The task is to find the biaxial strain in the (001) plane at which the maximum atomic spin moment of MnGa4 (Im-3m) reaches 1.03 μB, within 0.01 μB. We answer it with PBEsol calculations in GPAW. Calculations are available only at -1.2, 0, +1.2 and +2.4 %, so the answer has to be chosen from among these settings.

The first run, at +2.4 %, gives 1.12 μB. We started at one end of the available settings, and the value there is too high. Only the settings on the opposite side can help, so the next run uses +1.2 % and yields 1.07 μB.

Taking the last two runs as points on a straight line puts the target at roughly +0.2 %. Running at 0 %, as near to that as the settings allow, gives 1.03 μB. That is close enough to the target, and the search is complete after three runs.